A screen of crystals with the half-Heusler structure that contain silicon for a chosen elastic constant C11

Target: an elastic constant C11 of 253 GPa, within 9 GPa, from a pool of 15 crystals with the half-Heusler structure that contain silicon. Each run covers one candidate, using PET-OMat-S in UPET. Earlier calculations give the formation energy of each candidate, listed below.

```
candidate  formation energy (eV/atom)
MnAuSi                          0.047
VMoSi                           0.429
BaSrSi                         -0.307
VRuSi                          -0.258
NbNiSi                         -0.383
TiNiSi                         -0.750
RuWSi                          -0.144
PdSiC                           1.113
CoNiSi                         -0.054
HfNiSi                         -0.807
TaIrSi                         -0.714
NiMoSi                          0.028
PtWSi                           0.275
CoPdSi                         -0.405
NiIrSi                          0.029
```

For crystals with the half-Heusler structure that contain silicon, earlier results mostly pair a higher formation energy with a lower elastic constant C11. Candidates are picked with this in mind. First up is VMoSi: 118 GPa. Below target, so we choose a lower formation energy. NbNiSi (-0.383 eV/atom) gives 256 GPa. The search is therefore over: this crystal meets 253 GPa.